The question is at which pressure the mean nearest-neighbour distance of Al2GaPtRu2 (Cmmm) reaches 2.5519 Å, within 0.0020 Å. I answered it with PBE calculations in VASP. The choice is limited to 0, 2.5, 5, 7.5 and 10 GPa, so any answer has to be one of those.

The run at 5 GPa is the starting point, and it yields 2.5707 Å.

The value so far is too high. Since pressure usually brings the atoms closer together, the next setting to try is 10 GPa, and that gives 2.5533 Å. This is within tolerance. The answer is 10 GPa, giving 2.5533 Å, found after two runs.